Finding a crystal of the required band gap among crystals of space group I-4

Runs with PBE in CP2K are made on 16 crystals of space group I-4, one candidate at a time, to find one with a band gap of 1.22 eV to within 0.10 eV. Earlier calculations give the following values of mean nearest-neighbour distance for the candidates.

\begin{tabular}{lr}
\hline
candidate & mean nearest-neighbour distance (Å) \\
\hline
Ge5SnN8 & 1.88 \\
BaSrZrHfO6 & 2.23 \\
Ga2CdSe4 & 2.50 \\
GaInCdSe4 & 2.53 \\
ZrGeSn2O8 & 1.96 \\
Li2AlInS4 & 2.35 \\
ZnHgSiTe4 & 2.63 \\
InCuSn2P4 & 2.42 \\
SrZrTiPbO6 & 2.14 \\
ZrHfTiGeO8 & 1.89 \\
YNbGe2O8 & 1.87 \\
Al5As4P & 2.44 \\
CsLiWO4 & 2.02 \\
ZrHfSiGeSe8 & 2.49 \\
Li2ZnSnS4 & 2.40 \\
Cd2SiGeAs4 & 2.48 \\
\hline
\end{tabular}

As a guide: in earlier results for crystals of space group I-4, a larger mean nearest-neighbour distance usually came with a smaller band gap.

First up is ZrGeSn2O8, which gives 1.62 eV. As the result is above the target, the next candidate should have a larger mean nearest-neighbour distance. SrZrTiPbO6, at 2.14 Å, comes out at 2.44 eV. Against expectation, SrZrTiPbO6 lands further from the target. Mean nearest-neighbour distance is evidently not the only factor, and the search continues. As the result is above the target, the next candidate should have a larger mean nearest-neighbour distance. Li2ZnSnS4, at 2.40 Å, comes out at 2.06 eV. Too high. Moving to a larger mean nearest-neighbour distance, we try GaInCdSe4 (2.53 Å), which gives 1.07 eV. Linear estimate from the last two results: a mean nearest-neighbour distance of about 2.51 Å. The closest remaining candidate is Ga2CdSe4, at 2.50 Å, which gives 1.29 eV. This crystal meets the target of 1.22 eV, so no further candidates need checking.